Of 15 crystals of space group C2/c, one with a minimum direct gap of 3.152 eV, within 0.100 eV, is sought. Each candidate is calculated in turn with PBEsol in GPAW 26.7.0.

The table gives the known mean atomic mass of each candidate.

| candidate | mean atomic mass (u) |
|---|---|
| PdP2 | 56 |
| KFeSe2 | 63 |
| SbS2 | 62 |
| Ta2O5 | 63 |
| Nb2O5 | 38 |
| KSbO2 | 48 |
| CsGaTe2 | 114 |
| SnO2 | 50 |
| SrZnSi2O6 | 31 |
| SnSeO4 | 44 |
| TiO2 | 27 |
| In2O3 | 56 |
| Zr3HfSe8 | 90 |
| MgSiO3 | 20 |
| TiGe2O6 | 32 |

Among crystals of space group C2/c, a higher mean atomic mass has mostly gone with a smaller minimum direct gap in earlier results. The choice of candidate follows this trend.

For KFeSe2, the first candidate, the minimum direct gap is 0.525 eV.

Too low, so a crystal with a lower mean atomic mass is next: MgSiO3, with mean atomic mass 20 u. It gives 4.786 eV.

A straight line through the last two results puts the target at a mean atomic mass of about 36 u. Nearest among those left: Nb2O5 (38 u), which gives 2.708 eV.

The last two results, joined by a straight line, place the target near a mean atomic mass of 34 u. TiGe2O6, with 32 u, comes nearest and gives 3.193 eV.

The target is 3.152 eV, and this crystal meets it. Total: four runs.